The volume per atom of AlCoAg (P3m1) depends on the biaxial strain in the (0001) plane. We look for the biaxial strain in the (0001) plane at which it equals 14.966 Å³, within 0.020 Å³. All runs use PBE in VASP. Only the settings 0, +0.8, +1.6 and +2.4 % are available for the calculations.

A first calculation at 0 % yields 14.521 Å³. Physics helps here: stretching a crystal usually gives it more volume. The current value is too low. So we move to +0.8 %. Its result is 14.653 Å³. A linear estimate from the last two runs gives about +2.70 %. The nearest setting we can use is +2.4 %. There the value is 14.963 Å³. This is within the tolerance. The search ends here.